## Determination of the biaxial strain in the (001) plane at which Fe2CoPd (P4/mmm) attains a specified volume per atom

The aim is a volume per atom of 12.41 Å³ (tolerance 0.01 Å³) for Fe2CoPd (P4/mmm), to be reached by adjusting the biaxial strain in the (001) plane. All runs are carried out with UPET at the PET-OMat-S level. No settings other than -3.6, -2.4, -1.2 and 0 % are available for runs.

At 0 %, a value of 12.68 Å³ is obtained. A value that is too high has been obtained up to this point. Given that stretching a crystal usually gives it more volume, the next run is made at -1.2 %. The result is 12.58 Å³. The last two runs, joined by a straight line, put the target at roughly -3.2 %. The run is made at -3.6 %, the nearest available setting, and gives 12.41 Å³. The target of 12.41 Å³ is thus reached within the tolerance, and the search ends here.